**Finding the biaxial strain in the (110) plane that gives GaN (zinc blende) a target minimum direct gap**

For GaN (zinc blende), the biaxial strain in the (110) plane is sought at which the minimum direct gap comes to 1.608 eV (within 0.020 eV). Calculations with PBE in FLEUR were used for this. The structures used were not relaxed with the present method but had been relaxed earlier with r2SCAN. Apart from 0, +1, +2 and +3 %, no settings are accessible to the runs.

The initial run was done at 0 % and yields 1.773 eV. +2 % was taken next, giving 1.446 eV. This follows because the first run, made at an extreme setting, was too high, so only settings on one side were left. From a straight line through the two most recent results, the target should be met near +1.0 %. The run was made at +1 %, the nearest possible setting, giving 1.613 eV. This falls within the tolerance, so the search is complete after three runs.